Goal: find the pressure at which the mean nearest-neighbour distance of TaNbC2 (P-6) reaches 2.1753 Å, within 0.0010 Å. Calculations with RPBE in GPAW. The grid of settings is fixed at 0, 2.5, 5, 7.5 and 10 GPa, so every run has to use one of these.

The starting run, at 0 GPa, yields 2.1773 Å.

Current result: too high. Because pressure usually brings the atoms closer together, 2.5 GPa is the setting to try next. The run gives 2.1721 Å. The target of 2.1753 Å is bracketed by the neighbouring settings 0 GPa and 2.5 GPa, yet both results miss the tolerance. The nearer one is 0 GPa, giving 2.1773 Å. A straight line between them reaches 2.1753 Å at about 1.0 GPa. No available setting meets the target.